The share of S replaced by N required for Sc2SnS4 (P4/mmm) to have a lattice parameter a of 5.233 Å, within a tolerance of 0.008 Å, is found through a series of r2SCAN calculations in VASP 6.6.1. Runs can be carried out at 0, 6.25, 12.5 and 25 %, and at no other setting.

At 12.5 %, the initial run gives 5.160 Å. This value is too low, and a single run does not show which direction to take, so a second run is made at 0 %. It gives 5.303 Å. Following a straight line through the two latest results leads to about 6.1 %. The nearest setting, 6.25 %, produces 5.230 Å. This satisfies the tolerance, which concludes the search.